Our task is to find the biaxial strain in the (10-10) plane that brings the mean nearest-neighbour distance of Si2GeSn3 (P3m1) to 2.5768 Å, within 0.0010 Å. Each trial is a calculation with PBE, run in GPAW. Runs can only be made at -1, -0.5, 0, +0.5 and +1 %.

At 0 %, the starting point, the value comes out as 2.5701 Å. Here the result is too low. Since stretching a crystal usually moves its atoms apart, we can tell where to look rather than guess. The next run uses +1 %, and it yields 2.5810 Å.

A straight line through the last two runs reaches the target at about +0.61 %. The nearest available setting is +0.5 %, which gives 2.5764 Å. That is close enough to 2.5768 Å, and we can stop here.